Target: a density of 2.4 g/cm³, within 0.1 g/cm³, among 12 crystals that contain gallium. Calculations run one candidate at a time, with GFN1-xTB in tblite.

Known mean atomic mass of each candidate:

```
candidate	mean atomic mass (u)
Al2Ga2As3P (Amm2)	56.14
Ga4SbAsP2 (I-42m)	67.19
Ga2In2As3P (R3m)	78.10
Ga2In2BiAs3 (P3m1)	100.35
Ga2O3 (R-3c)	37.49
AlGa2In2As2P3 (Cm)	63.88
Al3Ga4P7 (R3m)	41.19
Al3Ga6InSb2P12 (C2)	51.22
Al6GaP7 (R3m)	32.03
Ga4SbAs3 (Pmm2)	78.18
Al2Ga4SbP5 (Pm)	50.79
Al2GaIn2P5 (Pm)	50.82
```

Among crystals that contain gallium, a higher mean atomic mass has mostly gone with a higher density in earlier results, so that guides which candidate to try.

The search begins with AlGa2In2As2P3, whose density is 4.5 g/cm³. The value lies above the target. A lower mean atomic mass is called for, and Al6GaP7, at 32.03 u, gives 2.5 g/cm³. The search ends here, with this crystal as the answer.